# Which of the crystals that contain boron has the formation energy I want?

Among 11 crystals that contain boron I want to find one with a formation energy of −0.4490 eV/atom, within 0.0300 eV/atom. The formation energy is computed with PBE+D3(BJ) in VASP for one candidate after another. For each candidate the volume per atom is already available from earlier calculations. I list them here.

| candidate | structure | volume per atom (Å³) |
|---|---|---|
| InB7PN7 | Imm2 | 10.9 |
| GaB7P4N4 | Pmm2 | 12.4 |
| In2B4P3N3 | Amm2 | 15.1 |
| InB6N7 | Fmm2 | 9.9 |
| In2B4Sb3P3 | Amm2 | 20.1 |
| ScBP2 | P-3m1 | 13.8 |
| AlB5P2N4 | Amm2 | 11.8 |
| InB7N8 | Pmm2 | 10.3 |
| AlB5Sb6 | P-6m2 | 21.3 |
| InB6P7 | Fmm2 | 16.7 |
| AlB5P2N4 | Cm | 12.2 |

Among crystals that contain boron, a larger volume per atom has mostly gone with a higher formation energy in earlier results, so I let that steer the search. Starting with InB6P7, I get 0.1702 eV/atom. Since the value lies above the target, I choose a crystal with a smaller volume per atom. This is AlB5P2N4 (Cm) (12.2 Å³), which gives −0.4419 eV/atom. The result lies within the tolerance of the target, which makes this the crystal I wanted.